**Determination of the biaxial strain in the (001) plane at which FeNi (P4/mmm) attains a prescribed mean nearest-neighbour distance**

The aim is to identify the biaxial strain in the (001) plane for which the mean nearest-neighbour distance of FeNi (P4/mmm) equals 2.454 Å to within 0.002 Å. This is addressed by calculations with VASP at the PBEsol level. Runs can be carried out at -1.5, -0.75, 0, +0.75 and +1.5 % and at no other settings.

The initial run is performed at 0 % and gives 2.473 Å. Because stretching a crystal usually moves its atoms apart, and the current value is too high, the search was moved to −1.5 %. There, 2.436 Å was obtained. A linear estimate from the last two runs places the target at about −0.77 %. The calculation is therefore performed at −0.75 %, the closest available setting, and yields 2.455 Å. The search ends at −0.75 %, which gives 2.455 Å and thus meets the target after three runs.